## Finding the pressure at which Cs3Sb (Fm-3m) reaches a target volume per atom

The question: at which pressure does the volume per atom of Cs3Sb (Fm-3m) reach 42.89 Å³, within 0.30 Å³? We answer it with PBEsol calculations in VASP 6.6.1. Only 0, 0.5, 1, 1.5 and 2 GPa can be used as settings.

At 0 GPa, the first run gives 46.23 Å³.

The value so far is too high. Since pressure lowers the volume per atom, the next setting is 1 GPa. It gives 43.07 Å³.

The result lies within the tolerance, so the search is over.